A target maximum zone-centre phonon frequency without LO shift among crystals that contain cobalt

The question here is which of 13 crystals that contain cobalt has a maximum zone-centre phonon frequency without LO shift of 235.66 cm⁻¹, within 6.00 cm⁻¹. We calculate the maximum zone-centre phonon frequency without LO shift for one candidate at a time, using r2SCAN in the unnamed plane-wave code.

We start from results that are already available. Earlier calculations give the following values of mean nearest-neighbour distance for the candidates.

| candidate | mean nearest-neighbour distance (Å) |
|---|---|
| NbCo2Rh (P4/mmm) | 2.6114 |
| Co3As (Pm-3n) | 2.3350 |
| Co2RuMo (P4/mmm) | 2.5704 |
| CoAs6Te2 (P-62m) | 2.6382 |
| GaCo (CsCl type) | 2.4631 |
| CoS (NiAs type) | 2.3104 |
| TaCo2Ir (P4/mmm) | 2.6242 |
| Mn4Co3Ni (P4/mmm) | 2.4718 |
| MnCo5Pt2 (I4/mmm) | 2.6119 |
| Al2CoNi (P4/mmm) | 2.4583 |
| Mn4Co3Pd (P4/mmm) | 2.5040 |
| MnCoRhGe (F-43m) | 2.5520 |
| Al5Co4Pt (P4/mmm) | 2.4720 |

In crystals that contain cobalt, as earlier results show, the maximum zone-centre phonon frequency without LO shift mostly decreases as the mean nearest-neighbour distance becomes larger. This served as our guide in the search. For Co3As, the first candidate, the calculated maximum zone-centre phonon frequency without LO shift is 300.64 cm⁻¹. To bring the value down, we take Al2CoNi, which has a larger mean nearest-neighbour distance (2.4583 Å). This gives 394.83 cm⁻¹. Here the result for Al2CoNi went against the trend in mean nearest-neighbour distance, moving away from the target. We take this into account and continue. Since the value is too high, the next choice is CoAs6Te2, with a larger mean nearest-neighbour distance of 2.6382 Å. Its result is 175.29 cm⁻¹. A linear estimate from the last two results gives a mean nearest-neighbour distance of about 2.5887 Å. The closest remaining candidate is Co2RuMo, at 2.5704 Å. It gives 239.46 cm⁻¹. This is the crystal we were looking for, so the search ends here.